### Change in volume per atom of point defects in crystals that contain nitrogen and selection of a candidate

A crystal with a change in volume per atom of -0.72 %, within a tolerance of 0.10 %, is sought among 10 point defects in crystals that contain nitrogen. Calculations are performed one crystal at a time, with PBE in VASP. The following values of distance to the site's neighbours were taken from earlier calculations on the candidates.

| candidate | crystal structure | defect | mean distance to neighbours (Å) |
|---|---|---|---|
| AlAuC2N4 | C2/m | 16.7% B | 1.342 |
| HfNbN2 | P-6m2 | 11.1% W | 2.179 |
| AlGa3In4N8 | Pm | Cd-doped, cell of 32 atoms | 2.243 |
| Nb2CN | Imm2 | 12.5% S | 2.387 |
| Zr2HfTi2N5 | C2/m | 16.7% Ta | 2.207 |
| Nb3VC2N2 | P-6m2 | 8.33% Bi | 2.277 |
| TaWMoN3 | R3 | Nb-doped, +0.75% biaxial strain in the (0001) plane, cell of 24 atoms | 2.229 |
| SrAgN | P4_2/mmc | O-doped, cell of 24 atoms | 2.110 |
| ZrTi2N3 | P-3m1 | Hf-doped, cell of 24 atoms | 2.225 |
| TaN | WC type | Bi-doped, cell of 36 atoms | 2.440 |

In earlier results for point defects in crystals that contain nitrogen, the distance to the site's neighbours and the change in volume per atom mostly rise together: a larger distance to the site's neighbours goes with a larger change in volume per atom. This trend is used in selecting the next candidate.

The search begins with Nb2CN with 12.5% S, giving 2.63 %. To bring the value down, the search moved to a smaller distance to the site's neighbours: O-doped SrAgN, with 2.110 Å, gave 0.75 %. As the last result is too high, AlAuC2N4 with 16.7% B, with a smaller distance to the site's neighbours (1.342 Å), was calculated next and gave -1.46 %. After three runs, the search was concluded. According to the guiding rule and the values computed so far, a suitable crystal would be expected to have a distance to the site's neighbours in the range from 1.342 Å to 2.110 Å. None of the remaining candidates lies in this range. Of the crystals examined, AlAuC2N4 with 16.7% B came closest, with -1.46 %.